Among 11 crystals of space group P2_13 that contain germanium, we look for a lattice parameter a of 5.0508 Å within 0.0200 Å, calculating one candidate after another with PBE in VASP 6.6.1.

The known mean atomic mass of all candidates is listed in the following table.

```
candidate  mean atomic mass (u)
MnGe                       63.8
CoGe                       65.8
NiGe                       65.7
PtGe                      133.9
FeGe                       64.2
OsGe                      131.4
PdGe                       89.5
BaCoGe                     89.6
MoGe                       84.3
WGe                       128.2
RuGe                       86.8
```

For crystals of space group P2_13 that contain germanium, earlier results link a higher mean atomic mass to a larger lattice parameter a in most cases. Candidates are picked with this in mind.

1. The first candidate is CoGe, and its lattice parameter a comes out as 4.6356 Å.
2. The value is short of the target, so we pick RuGe, whose mean atomic mass is higher at 86.8 u. The calculation gives 4.8931 Å.
3. This is too low, so the next candidate has a higher mean atomic mass: PdGe, with 89.5 u. It gives 5.0584 Å.

This crystal falls within the tolerance and is therefore the match. The search took three runs.